The question is at which strain along [010] under uniaxial stress the band gap of Cd2PbS3 (Cc) reaches 1.906 eV, within 0.005 eV. Calculations with RPBE in PySCF answer it. The crystal structures had been relaxed with PBEsol before these calculations. The available runs are limited to -3.6, -2.4, -1.2 and 0 %.

The first setting is -3.6 %. It gives 1.868 eV. The opening run used the extreme setting at one end. Its result was too low. So the search moves inward to -1.2 %. This gives 1.961 eV.

A linear estimate from the last two runs puts the target near -2.6 %. The closest available setting is -2.4 %, which gives 1.906 eV. This lies close enough to the target of 1.906 eV. The search stops after three runs.